Problem: at which share of Mg replaced by Zn does the formation energy of MgGeO3 (C2/c) reach −1.867 eV/atom, to within 0.030 eV/atom? This is answered by calculations with PBE in VASP. The available settings are 0, 25, 50, 75 and 100 %. Runs cannot be performed anywhere else.

The first run, at 100 %, gives −1.548 eV/atom. The first run, at the outermost setting, gave a value that is too high. With that, the search can only move in one direction. Next comes 75 %, with a result of −1.699 eV/atom. Linearly, the target would lie at about 47 %. The closest setting available is 50 %. It gives −1.852 eV/atom. This is within the tolerance of the target, so the search ends here.